### Finding the biaxial strain in the (001) plane that gives Mg4ZrN4 (P-43m) the band gap I want

The question is at which biaxial strain in the (001) plane the band gap of Mg4ZrN4 (P-43m) reaches 2.41 eV, within 0.01 eV, and rVV10 calculations in Quantum ESPRESSO 7.5 are used to find it. The crystal structures were relaxed beforehand with PBE. Keep in mind that the available settings are limited to 0, +0.5, +1 and +1.5 %.

At 0 %, the first result is 2.43 eV. The first run used the setting at the very end of the range, and its result was too high, so the search continued with the settings on the only side left, beginning with +0.5 %. It gave 2.38 eV. Since 0 % and +0.5 % are neighbours and their results fall on either side of 2.41 eV, there is no setting left between them to try. Neither is within the tolerance, so the best we can report is 0 % with 2.43 eV, along with a linear estimate of about +0.20 % for where the target would be reached.